This example searches among 13 crystals that contain tin. The goal is a maximum zone-centre phonon frequency without LO shift of 670.26 cm⁻¹, within 20.00 cm⁻¹. Each run calculates one candidate with PET-OMAD-S in UPET. For every candidate we already know the mean atomic mass. The table gives it.

```json
[
  {"candidate": "Ag3Hg3Sn2", "structure": "Pmm2", "mean atomic mass (u)": 145},
  {"candidate": "Sc2CuSnN4", "structure": "P-6m2", "mean atomic mass (u)": 41},
  {"candidate": "CaGe2Sn", "structure": "P4/mmm", "mean atomic mass (u)": 76},
  {"candidate": "Si5GeSnC5", "structure": "R3", "mean atomic mass (u)": 33},
  {"candidate": "V2Sn", "structure": "I4/mmm", "mean atomic mass (u)": 74},
  {"candidate": "RhSn2", "structure": "fluorite", "mean atomic mass (u)": 113},
  {"candidate": "CdSnPbSe3", "structure": "P3m1", "mean atomic mass (u)": 113},
  {"candidate": "Zn3SnTe4", "structure": "P4/mmm", "mean atomic mass (u)": 103},
  {"candidate": "Ag5Sn", "structure": "R32", "mean atomic mass (u)": 110},
  {"candidate": "Ag2PdSn", "structure": "Pmmn", "mean atomic mass (u)": 110},
  {"candidate": "MgSnAs2", "structure": "P3m1", "mean atomic mass (u)": 73},
  {"candidate": "ZnPtSn2", "structure": "P-3m1", "mean atomic mass (u)": 124},
  {"candidate": "ScSnSe2I", "structure": "I-4m2", "mean atomic mass (u)": 90}
]
```

Earlier results for crystals that contain tin show that those with a higher mean atomic mass mostly have a lower maximum zone-centre phonon frequency without LO shift. We use this to choose the next candidate.

Start with Ag2PdSn. Its maximum zone-centre phonon frequency without LO shift is 180.13 cm⁻¹. We are too low. A crystal with a lower mean atomic mass should help. Si5GeSnC5 has 33 u and gives 778.71 cm⁻¹. By a linear estimate, the target needs a mean atomic mass of about 47 u. The nearest crystal left is Sc2CuSnN4, with 41 u. Its value is 669.07 cm⁻¹. This matches the target of 670.26 cm⁻¹, so this crystal is the answer.